# Target density search in crystals that contain scandium

Among 13 crystals that contain scandium, we look for a density of 5.05 g/cm³, to within 0.10 g/cm³, running PBEsol in VASP for one candidate after another.

Known values of mean atomic mass for the candidates are as follows.

| candidate | mean atomic mass (u) |
|---|---|
| Sc3Al2GaN6 (R3) | 29 |
| ScV2IN2 (P-6m2) | 50 |
| Y3Sc2InP6 (P3m1) | 55 |
| Sc2AlIn2N5 (Imm2) | 42 |
| ScIr (CsCl type) | 119 |
| ScRuB (P-62m) | 52 |
| RbScO2 (P6_3/mmc) | 41 |
| Sr2ScNbO6 (Amm2) | 41 |
| YScN2 (I4_1/amd) | 40 |
| MgSc2Tl (Heusler) | 80 |
| LaSc2AlO6 (P-3m1) | 35 |
| ScAl2In3N6 (P2/m) | 44 |
| Y2Sc3N5 (C2/m) | 38 |

Earlier results for crystals that contain scandium show that those with a higher mean atomic mass mostly have a higher density. This guides the choice.

With ScV2IN2 as the starting point, the result is 6.14 g/cm³. Above target, so the search moves to a lower mean atomic mass: Y2Sc3N5 at 38 u gives 5.10 g/cm³. The search ends here, after two runs: this crystal meets the target, 5.05 g/cm³.